We ask at which share of Ga replaced by Al the formation energy of Ga2TeSeS (Cc) reaches -0.8700 eV/atom, within 0.0100 eV/atom. We answer this with HSE06 calculations in VASP. Calculations are available only at 0, 25, 50, 75 and 100 %.

The initial setting is 0 %. It yields -0.6530 eV/atom. The opening run, at an extreme setting, returns too high a value. This leaves settings on one side only. With 50 %, the result is -0.7887 eV/atom. A linear estimate from the last two runs points to about 80 %. We run the closest available setting, 75 %. This yields -0.8644 eV/atom. The target, -0.8700 eV/atom, is thus met within the tolerance. In total the search took three runs.